Among 12 crystals of space group P-6, the crystal with a maximum zone-centre phonon frequency without LO shift of 360.70 cm⁻¹, within 20.00 cm⁻¹, was searched for by calculating candidates individually with PET-OMAD-S in UPET.

The following table gives the known mean atomic mass of each candidate.

\begin{tabular}{lr}
\hline
candidate & mean atomic mass (u) \\
\hline
Zr3Sn3N8 & 52.99 \\
Pt6Si2Ge & 144.36 \\
Ta2VN3 & 75.81 \\
TaNbMoP3 & 77.12 \\
ZrTaN2 & 75.05 \\
TaReMoP3 & 92.67 \\
Y3CuTeSeS3 & 70.33 \\
Zr3Si3P8 & 43.27 \\
Si3Ge3N8 & 29.59 \\
Nb3B3N8 & 30.23 \\
Pd6SiGe2 & 90.21 \\
Zr3Si3N8 & 33.57 \\
\hline
\end{tabular}

Earlier data for crystals of space group P-6 suggest that the mean atomic mass and the maximum zone-centre phonon frequency without LO shift vary in opposite directions: where the mean atomic mass is higher, the maximum zone-centre phonon frequency without LO shift is mostly lower. The choice of candidates followed this pattern.

The initial candidate was ZrTaN2, whose maximum zone-centre phonon frequency without LO shift came out at 712.83 cm⁻¹. The result lies above the target. The next candidate, TaReMoP3, has a higher mean atomic mass (92.67 u) and gave 414.42 cm⁻¹. Since the value was too high, Pt6Si2Ge was calculated next, its mean atomic mass of 144.36 u being higher. The result was 365.98 cm⁻¹. This crystal thus satisfies the target of 360.70 cm⁻¹ and concludes the search.